Search over strain along [110] under uniaxial stress for a specified volume per atom of MgHg2Te3 (I-4m2)

The aim is to establish, by r2SCAN calculations in VASP 6.6.1, the strain along [110] under uniaxial stress at which the volume per atom of MgHg2Te3 (I-4m2) equals 34.772 Å³ to within 0.008 Å³. Runs are limited to -2.4, -1.6, -0.8 and 0 %, and no intermediate settings are available.

Starting at 0 %, the value obtained is 34.925 Å³.

The result stands too high, and stretching a crystal usually gives it more volume. On that basis -1.6 % is chosen next and gives 34.822 Å³.

A straight line through the last two runs suggests -2.38 %. The nearest setting that can be used is -2.4 %, giving 34.769 Å³.

This is within tolerance of the target, so the search ends after three runs.